This search determines the strain along [0001] under uniaxial stress that brings the effective electron mass of B2O3 (P3_121) to 1.69 mₑ (tolerance 0.01 mₑ). Each run is an LDA calculation in SIESTA 5.4.2. The geometries come from a prior relaxation with r2SCAN. Runs are available only at -3, -1.5, 0, +1.5 and +3 %.

At +1.5 %, the starting point, the result is 1.62 mₑ. The result is below the target. To learn the direction, a run at -1.5 % follows, which gives 1.69 mₑ. The result matches the target of 1.69 mₑ within the tolerance, so the search stops after two runs.